**Finding the biaxial strain in the (001) plane that gives BiSb3Te4S2 (R3m) a chosen mean nearest-neighbour distance**

Goal: a mean nearest-neighbour distance of 2.9410 Å for BiSb3Te4S2 (R3m), within 0.0020 Å, by choosing the biaxial strain in the (001) plane. Method: PBE+D3(BJ), run in VASP 6.6.1. Only the settings -2.4, -1.2, 0, +1.2 and +2.4 % are open to us.

At -1.2 %, the first run yields 2.9080 Å. At this point the value is too low. A known fact helps here: stretching a crystal usually moves its atoms apart. It points the search toward 0 %. The value for 0 % is 2.9198 Å. The last two runs define a straight line. That line hits the target at roughly +2.2 %. The run at +2.4 %, the nearest setting, gives 2.9397 Å. That result is close enough to the target of 2.9410 Å. The search stops here.